We searched 15 crystals that contain bismuth for one with a shear modulus of 9 GPa, within 1 GPa, calculating the shear modulus of each candidate in turn with PET-OMAD-S in UPET 0.3.1.

Earlier calculations had given the mean nearest-neighbour distance for every candidate. The values were as follows.

```
candidate            mean nearest-neighbour distance (Å)
Ca4Bi2O (I4/mmm)                                   2.684
CuAuSnBi (P3m1)                                    2.689
CaCd2BiAs (P3m1)                                   2.858
La2Bi (I4/mmm)                                     3.330
PtBi (NiAs type)                                   2.807
Cs2AgBiBr6 (Fm-3m)                                 3.003
Ge2SnPbBi4Te10 (P1)                                2.951
Ba2Mg4Bi3As (Cm)                                   2.948
In4BiP3 (P-43m)                                    2.611
GeBiTe2 (R-3m)                                     3.013
Mg2CdBiCl3 (P4/mmm)                                2.765
BaLiBi (P6_3/mmc)                                  3.131
KCdBi (P4/nmm)                                     3.209
Ca5Bi3 (P6_3/mcm)                                  3.175
Cu3Au3Bi2 (Amm2)                                   2.691
```

Earlier results for crystals that contain bismuth showed that those with a larger mean nearest-neighbour distance mostly had a lower shear modulus, and this guided the choice of candidates.

The calculation for the first candidate, BaLiBi, gave 21 GPa.

Since the value was too high, the next candidate had a larger mean nearest-neighbour distance. This was La2Bi, with a mean nearest-neighbour distance of 3.330 Å, and it gave 10 GPa.

This was the crystal in question, found after two runs.